The question is which pressure brings the volume per atom of SiC (P6_3mc) to 10.05 Å³, with a tolerance of 0.02 Å³. It is answered with Vashishta calculations in LAMMPS. The available settings are limited to 0, 3, 6 and 9 GPa.

A first run at 3 GPa yields 10.16 Å³. The value so far is too high. Since pressure lowers the volume per atom, the next setting is 9 GPa, which gives 9.92 Å³. The linear estimate from the last two runs is about 5.7 GPa. The closest setting that can be run is 6 GPa, and it gives 10.04 Å³. This run is within the tolerance. No further settings are tried.